# Matching a wanted density of states near the Fermi level within films with (110) faces: a computational search

This search covers 12 films with (110) faces and targets a density of states near the Fermi level of 0.67 states/eV per atom within 0.04 states/eV per atom. The density of states near the Fermi level is calculated for each candidate in turn, with PBEsol in Quantum ESPRESSO 7.5.

Earlier calculations give the mean nearest-neighbour distance of each candidate, listed below.

| candidate | crystal structure | film | mean nearest-neighbour distance (Å) |
|---|---|---|---|
| Nb2WMo2(110) | C2/m | 4.2 Å | 2.476 |
| AuW(110) | CsCl type | 18.1 Å | 2.742 |
| ZnCu2Hg(110) | Pmmm | 4.3 Å | 2.583 |
| Ta(110) | bcc | 16.3 Å | 2.794 |
| TiAlRu2(110) | – | 9 Å, Al at the surface | 2.550 |
| NbZn2Fe(110) | P4/mmm | 7.7 Å | 2.540 |
| NiPtSi2(110) | P4mm | 6.9 Å | 2.350 |
| BeAlB(110) | half-Heusler | 5.2 Å | 2.092 |
| CoSi2(110) | fluorite | 7.5 Å | 2.285 |
| TaMn2Al(110) | Heusler | 4.2 Å | 2.434 |
| TaAlRu2(110) | Heusler | 8.7 Å | 2.573 |
| ZrAlCu2(110) | Heusler | 4.4 Å | 2.635 |

We are guided by a trend from earlier results for films with (110) faces: a larger mean nearest-neighbour distance mostly comes with a higher density of states near the Fermi level.

1. Starting with Ta(110), we obtain a density of states near the Fermi level of 1.27 states/eV per atom.
2. The value is above the target. The next candidate should have a smaller mean nearest-neighbour distance. Nb2WMo2(110) has 2.476 Å, and it gives 1.15 states/eV per atom.
3. To bring the value down, the search moves to a smaller mean nearest-neighbour distance and takes BeAlB(110) (2.092 Å), which gives 0.26 states/eV per atom.
4. The last two results point, on a straight line, to a mean nearest-neighbour distance of about 2.269 Å. The nearest remaining crystal is CoSi2(110), with 2.285 Å, giving 0.64 states/eV per atom.

That matches the target of 0.67 states/eV per atom, so this is the crystal sought.